We searched for the pressure that brought the density of In2Ag2Au (Aea2) to 10.84 g/cm³, within 0.04 g/cm³, using PBEsol calculations performed with VASP 6.6.1. The grid of settings comprised 0, 2, 4 and 8 GPa only.

Starting at 0 GPa, we obtained 10.36 g/cm³.

Because pressure raises the density, and the result up to that point was too low, 4 GPa was chosen next. It gave 10.84 g/cm³.

The result met the target of 10.84 g/cm³ within the tolerance, so no further runs were made.